Which of these 13 crystals that contain tungsten has a density of states near the Fermi level of 0.50 states/eV per atom, within 0.02 states/eV per atom? I answered this with MS2 calculations in GPAW, one candidate after another. The geometries come from an earlier relaxation with PBEsol. Each candidate is listed with its mean atomic mass, known beforehand.

\begin{tabular}{lrr}
\hline
candidate & structure & mean atomic mass (u) \\
\hline
TiTaWC3 & P3m1 & 75 \\
Ta2WN3 & P-62m & 98 \\
TaWSi3Ge & Amm2 & 87 \\
W5Mo2 & C2/m & 159 \\
Co2W & P-3m1 & 101 \\
HfTaWC3 & P3m1 & 97 \\
WSiC2 & R3m & 59 \\
WSi2 & I4/mmm & 80 \\
TiWN2 & P-6m2 & 65 \\
WSiGe & I4mm & 95 \\
GaPt2W & Heusler & 161 \\
Ti2W3CN4 & P3m1 & 72 \\
WMo2 & CdI2 type & 125 \\
\hline
\end{tabular}

I rely on a trend seen in earlier results for crystals that contain tungsten: those with a higher mean atomic mass mostly have a higher density of states near the Fermi level.

The first candidate is Ti2W3CN4, and its density of states near the Fermi level comes out as 0.40 states/eV per atom. The value falls short, so the next candidate is WSiGe, with the higher mean atomic mass of 95 u. I get 0.15 states/eV per atom. Against the rule of thumb, WSiGe takes the value further from the target. So the mean atomic mass is not the only factor, and the search continues. To bring the value up I go to a higher mean atomic mass: W5Mo2 at 159 u gives 0.49 states/eV per atom. So this is the one, found after three runs.